Problem: at which pressure does the volume per atom of YInMoSnS8 (I-4m2) reach 23.7 Å³, within 0.1 Å³? I answer this with PET-MAD-S 1.6 calculations in UPET 0.3.1. I can only carry out calculations at 0, 1.5, 3 and 4.5 GPa and at no other setting.

My first calculation is at 0 GPa, and the result is 25.3 Å³. 1.5 GPa is the next setting I try, because the value is too high and pressure lowers the volume per atom. It yields 24.7 Å³. A linear estimate from the last two runs puts the target at about 4.0 GPa. I use the nearest setting, 4.5 GPa, and obtain 23.8 Å³. That is close enough to the target of 23.7 Å³, and I stop.

The following table gathers the runs in sequence, from the first to the last.

```
pressure (GPa)  volume per atom (Å³)
0                               25.3
1.5                             24.7
4.5                             23.8
```